Thickness of a film with (001) faces as a means of adjusting the density of states near the Fermi level of WMo2 (I4/mmm)

We sought the thickness of a film with (001) faces at which the density of states near the Fermi level of WMo2 (I4/mmm) reaches 2.053 states/eV per atom, within 0.060 states/eV per atom, using PBEsol calculations in VASP. The accessible settings are restricted to 4.7, 9.4, 14.1 and 18.8 Å.

The starting point was 9.4 Å, which gave 0.959 states/eV per atom. The value was too low, but one run cannot show the direction. We therefore ran a second calculation at 14.1 Å and obtained 0.803 states/eV per atom. The last run moved away from the target, so we went to the opposite side, at 4.7 Å. This gave 2.020 states/eV per atom. This lies within the tolerance of the target value. No further runs are needed.